Adjustment of the biaxial strain in the (100) plane for a chosen effective electron mass of ZrHf3O8 (I-42m)

This section determines the biaxial strain in the (100) plane at which ZrHf3O8 (I-42m) has an effective electron mass of 0.859 mₑ, to within 0.010 mₑ, using PBE calculations in VASP. Only a fixed set of settings could be run, namely -2.4, -1.2, 0, +1.2 and +2.4 %.

The starting point was +1.2 %, where the value came out as 1.116 mₑ. The result lay above the target, and with only one run the direction was unclear. A run at −1.2 % gave 0.853 mₑ. This is within the tolerance, so the search ended there after two runs. An interpolation between the runs places the exact value of 0.859 mₑ at about −1.15 %.